Matching a wanted density of states near the Fermi level among crystals of two elements

To find a density of states near the Fermi level of 0.74 states/eV per atom, within 0.03 states/eV per atom, among 10 crystals of two elements, we calculate the density of states near the Fermi level of single candidates in turn, with rSCAN in Quantum ESPRESSO. The atomic positions and cell shapes come from an earlier relaxation with LDA.

We start from the mean atomic mass of the candidates, known in advance and given in the following table.

```
candidate	mean atomic mass (u)
NbN (NiAs type)	53.5
NbN (rock salt)	53.5
WC (P6_3mc)	97.9
NbN (zinc blende)	53.5
NbAl3 (I4/mmm)	43.5
Ru9Re (P-6m2)	109.6
TiAl3 (I4/mmm)	32.2
Pt9Re (P-6m2)	194.2
NbN (WC type)	53.5
TaAl3 (I4/mmm)	65.5
```

To choose the next candidate, we use a trend seen in earlier results for crystals of two elements: where the mean atomic mass is higher, the density of states near the Fermi level is mostly higher as well.

We begin with WC, for which the calculation gives 0.41 states/eV per atom. The result is below the target. We therefore try Ru9Re, with a higher mean atomic mass of 109.6 u, and obtain 0.75 states/eV per atom. This is the crystal we were looking for, and the search ends here after two runs.